**Picking one of the crystals that contain vanadium by its degree of spin polarisation near the Fermi level**

The question: which of 14 crystals that contain vanadium has a degree of spin polarisation near the Fermi level of 100.6 %, within 3.0 %? The degree of spin polarisation near the Fermi level is calculated with PBEsol in SIESTA 5.4.2, one candidate at a time. The atomic positions and cells had already been relaxed with r2SCAN.

The table gives the known mean atomic mass of each candidate:

| candidate | mean atomic mass (u) |
|---|---|
| VAu (P4/nmm) | 123.96 |
| VCu3 (P6_3/mmc) | 60.40 |
| Sr2VO4 (I4/mmm) | 41.45 |
| TiVO4 (I-4m2) | 27.13 |
| V2O3 (R-3c) | 29.98 |
| VTlAgF6 (F-43m) | 53.02 |
| Zr3V2N5 (Immm) | 44.56 |
| VBO3 (R-3c) | 21.95 |
| Hf3V2N5 (Immm) | 70.74 |
| Zr2HfVN4 (Pmm2) | 58.49 |
| VO2 (P4_2/mnm) | 27.65 |
| V2CoNi2Si4 (P3m1) | 43.39 |
| VAg3 (Cu3Au type) | 93.64 |
| Ba2TiVO6 (P4/mmm) | 46.95 |

Earlier results for crystals that contain vanadium show a trend. Those with a higher mean atomic mass mostly have a lower degree of spin polarisation near the Fermi level. We use this to guide the choice.

The search begins with Sr2VO4, which gives 83.4 %.

The result is too low. VO2 has a lower mean atomic mass, namely 27.65 u. It comes out at 95.2 %.

Too low. The next choice is VBO3, whose mean atomic mass is lower, at 21.95 u. Its result is 100.0 %.

That crystal meets the target of 100.6 %. The search ends after three runs.